Calculations with WC in SIESTA are used to find the biaxial strain in the (0001) plane at which the minimum direct gap of Na3Sb (P6_3/mmc) equals 0.404 eV to within 0.004 eV. Only the settings -1.5, -0.75, 0, +0.75 and +1.5 % were available for the runs.

Starting at 0 %, the calculation gives 0.450 eV. One run does not reveal in which direction a lower value lies, so a second run is made at -1.5 %. The result is 0.489 eV.

Drawing a straight line through the last two results puts the target at about +1.77 %, so the next run is at +1.5 %, the nearest setting available. It gives 0.403 eV. Here the tolerance is met, and the search stops after three runs in total.